# Search for a specified minimum direct gap among crystals of space group R32

The objective is to find, among 8 crystals of space group R32, a crystal whose minimum direct gap is 1.293 eV within 0.100 eV. Each candidate is calculated separately with optB86b-vdW in VASP. Structural relaxation was carried out in advance with PBE, not with the method used for the values reported here.

For all candidates, the mean atomic mass is available in advance, as given in the following table.

```
candidate  mean atomic mass (u)
ScAlO3                     24.0
YAlO3                      32.8
BaHfAl2O6                  46.6
AlBiO3                     56.8
LaYAl2O6                   37.8
LuAlO3                     50.0
AlInO3                     38.0
BaTiAl2O6                  33.5
```

Previous results for crystals of space group R32 suggest that a higher mean atomic mass is mostly accompanied by a smaller minimum direct gap. The next candidate is chosen on this basis.

Starting with BaHfAl2O6, the calculation yields a minimum direct gap of 3.143 eV.

To lower the result, the next crystal has a higher mean atomic mass: AlBiO3, at 56.8 u. Its calculation gives 1.301 eV.

The crystal sought has thus been found after two runs.